Using CP2K with LDA, we locate the thickness of a hydrogen-capped film with (110) faces at which SiGe (zinc blende) reaches an ionisation energy of 4.850 eV to within 0.030 eV. A preceding relaxation with PBEsol provides the crystal structures used here. The available settings are limited to 3.9, 9.8, 15.7 and 21.5 Å.

Our starting point is 15.7 Å, with a result of 4.264 eV. Since one run alone does not reveal the direction and the value is too low, we try 9.8 Å next and obtain 4.349 eV. The value moves toward the target but does not reach it. We go further, to 3.9 Å, and obtain 4.870 eV. This value is within the tolerance, which ends the search.